For Al4SbAsP2 (Pmm2), the goal is a density of 3.40 g/cm³ within 0.02 g/cm³, and PBEsol calculations in GPAW are used to find the pressure that achieves it. Because the runs could be performed only at 0, 2, 4 and 8 GPa, the search for the wanted value is restricted to these settings.

The search opens with a run at 0 GPa, which gives 3.30 g/cm³.

The value so far was too low. Because pressure raises the density, the next run used 2 GPa, which gave 3.39 g/cm³.

After two runs, the setting 2 GPa gives 3.39 g/cm³, which meets the target of 3.40 g/cm³.